Task: among 13 crystals of three elements, find one with a maximum zone-centre phonon frequency without LO shift of 604 cm⁻¹, within 20 cm⁻¹. Each candidate is calculated in turn with LDA in CP2K.

The table below gives the volume per atom for each candidate. The values come from earlier calculations.

| candidate | volume per atom (Å³) |
|---|---|
| In2TeSe (P-6m2) | 31.42 |
| YHSe (P-6m2) | 15.53 |
| Bi2Te2S (R3m) | 29.83 |
| InAlSb2 (R3m) | 30.96 |
| ZnGeSb2 (I-42d) | 27.32 |
| SiSnS4 (P-4m2) | 21.72 |
| Ca3PN (Pm-3m) | 19.93 |
| Cd4TeSe3 (P3m1) | 29.02 |
| Ca5SeS4 (C2/m) | 22.41 |
| CdSnO2 (P4mm) | 16.23 |
| Pb6As3P (R-3m) | 30.71 |
| Al2GaSb3 (P3m1) | 28.18 |
| BSbN2 (P-3m1) | 13.72 |

The rule for crystals of three elements is simple. A larger volume per atom mostly comes with a lower maximum zone-centre phonon frequency without LO shift. So volume per atom guides the search.

1. In2TeSe is calculated first. Its maximum zone-centre phonon frequency without LO shift is 218 cm⁻¹.
2. That is too low. So a crystal with a smaller volume per atom is next: SiSnS4, with 21.72 Å³. It gives 592 cm⁻¹.

The result meets 604 cm⁻¹. This is the crystal we sought, found after two runs.